Which of 9 crystals that contain indium has a shear modulus of 32 GPa, to within 3 GPa? We calculate the shear modulus for one candidate at a time, using PBEsol in VASP.

From earlier calculations we have the formation energy for each candidate. These values are shown below.

```
candidate                  formation energy (eV/atom)
Ga3InCd2O8 (R-3m)                               -1.68
InAu2Pd (P4/mmm)                                -0.29
In2Se2S (Imm2)                                  -0.49
GaInAg2O4 (P2/m)                                -1.19
InAgSe2 (P3m1)                                  -0.30
AlInO3 (cubic perovskite)                       -1.95
Li2InPd (F-43m)                                 -0.49
Al2GaInS6 (R3)                                  -0.82
YSc2In2N5 (Immm)                                -1.10
```

Earlier results for crystals that contain indium show that formation energy and shear modulus mostly move in opposite directions, so that a higher formation energy tends to go with a smaller value of shear modulus. We use this to guide the choice among the candidates.

For YSc2In2N5, our first candidate, the result is 107 GPa. We are above the target and therefore move to a higher formation energy. For InAu2Pd, at -0.29 eV/atom, we find 31 GPa. We have therefore found the crystal we were looking for, after two runs in total.